# Search over share of Zn replaced by In for a target distance to the site's neighbours of BaZn2O3 (Immm)

The aim is a distance to the site's neighbours of 2.13 Å for BaZn2O3 (Immm), within 0.01 Å, and the share of Zn replaced by In needed for it is determined by calculation (PBEsol, the unnamed code). Only the settings 0, 5.56, 10 and 25 % are available for the runs.

A first run was made at 10 %, giving 2.15 Å.

The result is too high. Since one run does not show which way to go, a second run was made at 5.56 %, giving 2.13 Å. The tolerance is met, so the search is ended here.